## On the choice of pressure that gives SnSiO4 (P2_1) a desired lattice parameter a

The question here is at which pressure the lattice parameter a of SnSiO4 (P2_1) reaches 5.27 Å, within 0.01 Å, and calculations with PBE in VASP are used to answer it. At our disposal are runs at the settings 0, 1.5, 3 and 4.5 GPa and at no others, and it is within this set that the answer has to be found.

Starting at 0 GPa, one obtains 5.29 Å. It is known that pressure usually shortens the lattice parameters. With the current value too high, this fixes the side on which the search must continue, and the run with 1.5 GPa returned 5.27 Å. With this value inside the tolerance, the search comes to an end.